The biaxial strain in the (10-10) plane giving Cu2AgAu (P3m1) a mean nearest-neighbour distance of 2.5495 Å (within 0.0030 Å) is sought. Each run uses PBEsol in GPAW 26.7.0. Runs are available only at -2.4, -1.2, 0, +1.2 and +2.4 %.

Run 1, at 0 %: 2.5971 Å. Value so far is too high. Since stretching a crystal usually moves its atoms apart, the next setting is -2.4 %, which gives 2.5508 Å. This is within the tolerance around the target of 2.5495 Å, so the search ends here after two runs.